Which of these 11 crystals that contain sulfur has a density of 4.8 g/cm³, within 0.2 g/cm³? We find out by running HSE06 in VASP 6.6.1 on one candidate at a time.

We start with what we have, the mean atomic mass of every candidate:

```
candidate            mean atomic mass (u)
HfS2 (CdI2 type)                       81
ZnS (zinc blende)                      49
Na2S (antifluorite)                    26
K2S (antifluorite)                     37
SnS2 (CdI2 type)                       61
CdS (zinc blende)                      72
Sr2SO (P4/mmm)                         56
HgS (zinc blende)                     116
MoS2 (P6_3/mmc)                        53
CdS (rock salt)                        72
WS2 (P6_3/mmc)                         83
```

Here the mean atomic mass helps us. For crystals that contain sulfur, earlier results show that a higher mean atomic mass mostly means a higher density, so we pick candidates accordingly. We start with ZnS, and its density comes out at 4.1 g/cm³. That lands too low. We choose Sr2SO, which has a higher mean atomic mass of 56 u, and get 4.0 g/cm³. The result for Sr2SO moves away from the target, against the rule of thumb, so mean atomic mass is not all that matters. We keep searching. Since we're below the target, we try SnS2, with its higher mean atomic mass of 61 u. It gives 4.0 g/cm³. That is too low, so we pick a crystal with a higher mean atomic mass: CdS (zinc blende), at 72 u, which gives 4.7 g/cm³. This crystal meets 4.8 g/cm³, and we need to look no further.